## Finding the pressure that gives MgS (rock salt) a desired volume per atom

The question addressed here is at which pressure the volume per atom of MgS (rock salt) reaches 14.98 Å³, within 0.09 Å³, and it is answered by LDA calculations in GPAW. Calculations are available only at 0, 3, 6, 9 and 12 GPa, so the answer can be given only in terms of these settings.

Starting at 0 GPa, the first run returns 16.85 Å³. It is established that pressure lowers the volume per atom. As the value found up to this point is too high, the search continued at 6 GPa, where the calculation gave 15.82 Å³. A linear estimate from the two latest runs gives about 10.9 GPa for the target, and the nearest available setting, 12 GPa, produces 15.04 Å³. With this value inside the tolerance, the search is complete, having taken three runs in total.